Search over share of As replaced by N for a target bulk modulus of InAs (zinc blende)

The question addressed is at which share of As replaced by N the bulk modulus of InAs (zinc blende) reaches 85.13 GPa, within 4.00 GPa. This is answered by PBEsol calculations in VASP. Runs are possible at 0, 25, 50, 75 and 100 % and at no other settings.

A first run was made at 75 %, giving 103.74 GPa. This value is too high, and from a single run the direction of the correction cannot be told, so a second run was made at 100 %. It gave 135.04 GPa.

A straight line through the last two runs reaches the target at about 60 %. The nearest available setting, 50 %, was run next and gave 82.86 GPa. The value is accepted, since it falls within the tolerance of the target. The search ends after three runs.

The table below lists every run described above, in chronological order.

\begin{tabular}{lr}
\hline
share replaced (\%) & bulk modulus (GPa) \\
\hline
75 & 103.74 \\
100 & 135.04 \\
50 & 82.86 \\
\hline
\end{tabular}